### Which of the crystals of space group Pm that contain sulfur has the formation energy we need

The question for this entry: which of 13 crystals of space group Pm that contain sulfur has a formation energy of -0.331 eV/atom, within 0.030 eV/atom? We calculate the formation energy with PBEsol in GPAW, one candidate at a time.

Each candidate's mean atomic mass is known in advance and given below.

| candidate | mean atomic mass (u) |
|---|---|
| Cd3HgS4 | 83 |
| Mg3HgSeS3 | 56 |
| Cd4SeS3 | 78 |
| Zn2Sn2SeS3 | 68 |
| Zn6Te3Se2S | 80 |
| Zn2Hg2Te3S | 118 |
| MgZn3S4 | 44 |
| Ga4TeSeS2 | 69 |
| MgHg3S4 | 94 |
| PtSn3Te2Se3S3 | 95 |
| Pt2TeSeS2 | 110 |
| ZnHg3Se2S2 | 111 |
| Mg2Cd2TeSeS2 | 68 |

Earlier results for crystals of space group Pm that contain sulfur show that those with a higher mean atomic mass mostly have a higher formation energy. We use this to guide the choice among the candidates. The first candidate is Mg2Cd2TeSeS2. Its formation energy comes out as -0.857 eV/atom. Below target, so we go to ZnHg3Se2S2, whose mean atomic mass is higher at 111 u. Result: -0.335 eV/atom. That is within the tolerance, so this is the crystal we were looking for.